Using PBEsol in VASP 6.6.1, we calculate the in-plane stress of PtPb (NiAs type) at several settings of the biaxial strain in the (10-10) plane, looking for the one that gives 0.71 GPa within 0.20 GPa. Runs are available at -1, -0.5, +0.5 and +1 % and at no other settings.

Our starting point is −0.5 %, which gives −0.82 GPa. Our current value is too low. Because more stretching needs more tensile stress, the next run uses +1 %, and the result is 1.46 GPa.

Drawing a straight line through the last two results, we expect the target near +0.51 %. We run at +0.5 %, the closest setting we can use, and get 0.76 GPa. That is within the tolerance, and no further runs are needed.